### Setting the effective electron mass of TiGeO4 (P312) by biaxial strain in the (0001) plane

The aim is to find the biaxial strain in the (0001) plane at which TiGeO4 (P312) has an effective electron mass of 1.890 mₑ to within 0.010 mₑ, using PBEsol in VASP. The settings open to us are limited to -1, -0.5, 0, +0.5 and +1 %.

At 0 % the result is 1.818 mₑ. Too low, but a single run gives no direction, so we added a run at -0.5 %. It gives 1.794 mₑ. Linearly, the target should lie near +1.50 %. The closest setting available is +1 %, and it gives 1.918 mₑ. From the last two runs, a linear estimate gives roughly +0.66 %. The run at +0.5 %, the closest available, yields 1.856 mₑ. Neither +0.5 % nor +1 % gets within the tolerance of the target, although 1.890 mₑ lies between their results and the two settings are neighbours. The nearer is +1 %, giving 1.918 mₑ. Interpolating linearly gives about +0.77 %.